Our question is which of 11 crystals that contain antimony has an effective electron mass equal to 0.31 mₑ, within a tolerance of 0.03 mₑ. We answer it by calculating one candidate at a time, with mBJ in VASP 6.6.1. The crystal structures used here had previously been relaxed with r2SCAN.

Before we begin, it is helpful to see the minimum direct gap of each candidate. The values in the table come from earlier calculations.

\begin{tabular}{lrr}
\hline
candidate & structure & minimum direct gap (eV) \\
\hline
TaSbO5 & Cmcm & 2.690 \\
InAlSb2 & R3m & 0.998 \\
Ga2InSb3 & Imm2 & 0.511 \\
Al3Ga3SbAs5 & Cm & 1.310 \\
AgHgSbS3 & Cc & 1.832 \\
Li2BiSbO4 & Pmma & 1.206 \\
AgSbS2 & C2/c & 1.924 \\
AlGaInSb3 & P3m1 & 0.485 \\
In2SbP & P-4m2 & 0.432 \\
Al2Ga2SbAs2P & Aem2 & 1.567 \\
Al8In2Sb5P5 & Cm & 1.037 \\
\hline
\end{tabular}

To choose among the candidates, we can draw on earlier results for crystals that contain antimony. In these, crystals with a larger minimum direct gap mostly have a larger effective electron mass.

To begin with, we calculate AlGaInSb3 and find an effective electron mass of 0.06 mₑ. We are below the target, so we look for a larger minimum direct gap. The choice falls on Li2BiSbO4, with 1.206 eV, which gives 0.32 mₑ. Its value matches the target of 0.31 mₑ within the tolerance, so this crystal is the one we sought.